The search covers 11 crystals that contain mercury, looking for a Young's modulus of 46 GPa give or take 1 GPa. Each candidate is calculated in turn, with Stillinger-Weber in LAMMPS 22 Jul 2025. Earlier calculations give the mean nearest-neighbour distance of each candidate, as listed below.

```
candidate,structure,mean nearest-neighbour distance (Å)
Cd2HgTe2S,P3m1,2.6606
Cd4HgSe4S,R3m,2.5910
CdHg4Te5,R3m,2.7978
Zn3Hg3Te2Se3S,P31m,2.5068
Hg2SeS,R3m,2.5608
Zn5Hg3S8,P3m1,2.3708
Hg4SeS3,P3m1,2.5459
ZnHg3TeSe2S,Pm,2.5387
HgZnTe2,P6_3mc,2.6784
Zn3HgSe4,Pm,2.4712
Cd3Hg2Se3S2,R3m,2.5663
```

Earlier results for crystals that contain mercury show that those with a larger mean nearest-neighbour distance mostly have a lower Young's modulus. This guides the choice here, though the rule is drawn from crystals that contain mercury only. For Cd2HgTe2S, the first candidate, the Young's modulus is 56 GPa. Too high. The next candidate should have a larger mean nearest-neighbour distance, so CdHg4Te5 (2.7978 Å) is tried. It gives 41 GPa. That is too low, so next comes a crystal with a smaller mean nearest-neighbour distance: HgZnTe2, at 2.6784 Å. It gives 46 GPa. That result meets the target of 46 GPa, and the search stops after three runs.